At what strain along [0001] under uniaxial stress does the band gap of Al2AsP (R3m) come to 2.047 eV, within a tolerance of 0.007 eV? Calculations with HSE06@PBE in GPAW are used to find out. Before these calculations, each structure was relaxed with PBE. Calculations for this entry are available only at -1.5, 0, +1.5 and +3 %.

The opening run is made at 0 % and comes out at 2.095 eV.

The value is too high so far, and with a single data point the direction is not yet known. The second run, at +1.5 %, comes out at 2.043 eV.

The result lies within the allowed deviation from the target, so the search ends after two runs.

An interpolation between the runs places the exact value of 2.047 eV at roughly +1.38 %.